We go through 9 crystals that contain silicon one at a time, computing the mean nearest-neighbour distance with PET-MAD-S 1.6 in UPET 0.3.1, until one lands within 0.0300 Å of 2.5794 Å. The table below gives the mean atomic mass, known in advance, for each candidate.

| candidate | mean atomic mass (u) |
|---|---|
| WSiGe (Cmmm) | 94.9 |
| CaIrSi3 (I4mm) | 63.3 |
| HfNb3Si3Ge (Pm) | 76.8 |
| Ni4SiGe (Pmn2_1) | 55.9 |
| Si3C2 (Imm2) | 21.7 |
| HfSi3Ge2C2 (Cm) | 54.0 |
| LaSiGe (P2/c) | 79.9 |
| Si3SnC4 (Pmm2) | 31.4 |
| LaAg3Si2 (P6/mmm) | 86.4 |

For crystals that contain silicon, earlier results link a higher mean atomic mass to a larger mean nearest-neighbour distance in most cases. That guides which candidate comes next.

First candidate: Si3C2. Its mean nearest-neighbour distance comes out at 1.9559 Å.

Since the value is too low, we try LaSiGe, which has a higher mean atomic mass (79.9 u). Result: 2.6589 Å.

The linear estimate from the last two results points to a mean atomic mass near 73.3 u. The closest remaining candidate is HfNb3Si3Ge, at 76.8 u. Result: 2.5237 Å.

The search ends with no match after three runs. Judging by the results and the guiding rule, the wanted mean atomic mass lies between 76.8 u and 79.9 u, but the untried candidates offer nothing there. The best result remains 2.5237 Å for HfNb3Si3Ge.